The exercise asked at which biaxial strain in the (100) plane the mean nearest-neighbour distance of La3Ti2AlO9 (P4/mmm) reached 2.0732 Å, within 0.0010 Å. Calculations with PBEsol in the unnamed code were used to answer it. The available settings were -1, 0, +1 and +2 %, and no calculations were made between or beyond them.

The first run, at 0 %, gave 2.0700 Å. Given a value that was too low, and given that stretching a crystal usually moves its atoms apart, the search moved to +1 %. The calculation returned 2.0753 Å. The search stopped at the neighbouring settings 0 % and +1 %. Their results enclosed the target of 2.0732 Å, yet neither came within the tolerance. Of the two, +1 % came closer, giving 2.0753 Å. Interpolating in a straight line gave an estimate of about +0.6 %.